### Finding the share of Ti replaced by Hf at which TiN (rock salt) reaches the wanted Young's modulus

My goal was a Young's modulus of 341.5 GPa for TiN (rock salt), within 3.0 GPa, by adjusting the share of Ti replaced by Hf. I did the calculations in SevenNet 0.13.0 at the SevenNet-l3i5 level. The settings available to me are 0, 25, 50, 75 and 100 %, and nothing in between.

I started at 75 % and got 325.2 GPa. Since the value was too low and one run says nothing about the direction, I checked 100 % too and found 307.2 GPa. A linear estimate from the two latest runs gives about 52 %. The nearest available setting is 50 %, and there the result was 340.9 GPa. That falls within the tolerance, so I did not need further runs. It took three runs in all.